# Biaxial strain in the (001) plane required for a given volume per atom in CoNi3Si8 (Pmmm)

The biaxial strain in the (001) plane at which CoNi3Si8 (Pmmm) attains a volume per atom of 13.514 Å³, within 0.030 Å³, is sought through calculations with PBE in VASP. Values exist only at -2, -1, 0, +1 and +2 %, with no intermediate settings.

The search starts at 0 %, with 13.191 Å³. The value so far is too low. Since stretching a crystal usually gives it more volume, the next run uses +1 %, which gives 13.354 Å³. A linear estimate places the target at about +2.0 %. The run at the nearest setting, +2 %, yields 13.526 Å³. This is within the tolerance of the target, and the search ends.